**Finding the pressure at which LuYZrTa (Pmm2) reaches a given mean nearest-neighbour distance**

For LuYZrTa (Pmm2), the pressure was sought at which the mean nearest-neighbour distance equalled 3.06 Å to within 0.01 Å. The runs used r2SCAN in VASP. The set of settings at which runs could be made was restricted to 0, 2, 4 and 8 GPa.

A first calculation was made at 0 GPa. The result was 3.10 Å. The run left the value too high. As pressure usually brings the atoms closer together, the setting was moved to 2 GPa, and the result was 3.08 Å.

Following a straight line through the last two points, the target was expected at about 4.0 GPa. The next run, at 4 GPa, gave 3.06 Å. This was within the tolerance of the target, and the search ended after three runs.